Crystals of three elements screened for a target minimum direct gap

We search 9 crystals of three elements for one whose minimum direct gap equals 0.5 eV within 0.1 eV. Each candidate requires a calculation with PBEsol, carried out in VASP.

The following table gives the known mean atomic mass of every candidate.

| candidate | mean atomic mass (u) |
|---|---|
| TiGeC2 (P6_3mc) | 36 |
| WGeO5 (Pm) | 48 |
| Ti2N2O (I4/mmm) | 28 |
| Cd5Se4S (R3m) | 91 |
| MgZn4O5 (I-4) | 37 |
| ZnSiO3 (Imm2) | 28 |
| YScO3 (Pmn2_1) | 36 |
| ZrGeO4 (P-4m2) | 38 |
| LiScO2 (Pnma) | 21 |

For crystals of three elements, earlier results indicate that a higher mean atomic mass mostly goes with a smaller minimum direct gap, and the choice of candidates is guided by this.

Starting with TiGeC2, the minimum direct gap is found to be 1.3 eV. Since the value lies above the target, WGeO5 follows, with its higher mean atomic mass of 48 u. It yields 1.3 eV. This is too high, so a crystal with a higher mean atomic mass is chosen next: Cd5Se4S, with a mean atomic mass of 91 u. It gives 0.5 eV. This agrees with the target of 0.5 eV within the tolerance, which identifies the crystal sought after three runs.